## Search among films that contain iron for a given surface energy

One candidate at a time, the surface energy of 13 films that contain iron is calculated with PBEsol in GPAW 26.7.0 until one lies within 0.1 J/m² of 2.0 J/m².

The table below lists the mean nearest-neighbour distance for each candidate, taken from earlier calculations.

| candidate | crystal structure | film | mean nearest-neighbour distance (Å) |
|---|---|---|---|
| RbZrFeAs2(100) | I-4m2 | 6.3 Å | 2.68 |
| AlFe(110) | CsCl type | 8.0 Å | 2.48 |
| Fe2B(101) | I4/mcm | 6.4 Å | 2.06 |
| FeB2(100) | Pnma | 4.8 Å | 1.78 |
| Fe2CoRh(110) | Heusler | 6.1 Å | 2.46 |
| FeNi(110) | P4/mmm | 7.0 Å | 2.45 |
| Fe3Pt(111) | Cu3Au type | 6.4 Å | 2.59 |
| GaFe3(110) | Fm-3m | 4.0 Å | 2.41 |
| AlFeCoNi(110) | P4mm | 4.1 Å | 2.35 |
| RbFeS2(001) | C2/c | 7.2 Å | 2.40 |
| FeTe2(010) | Pnnm | 9.2 Å | 2.50 |
| FeNiB2(010) | P2_1/m | 4.5 Å | 1.93 |
| FeCo(001) | P2/c | 8.0 Å | 2.33 |

For films that contain iron, earlier results point to a link: a larger mean nearest-neighbour distance usually comes with a lower surface energy. The search uses this as a guide.

1. A first calculation, for RbFeS2(001), yields a surface energy of 0.6 J/m².
2. The value lies below the target, so the search turns to a smaller mean nearest-neighbour distance and takes FeNiB2(010), at 1.93 Å. This gives 3.2 J/m².
3. From a linear estimate through the last two results, the target lies near a mean nearest-neighbour distance of 2.15 Å. The closest remaining candidate is Fe2B(101), at 2.06 Å, which gives 3.1 J/m².
4. With the result too high, AlFeCoNi(110) is chosen for its larger mean nearest-neighbour distance of 2.35 Å. It yields 2.0 J/m².

With this result, the crystal sought has been found.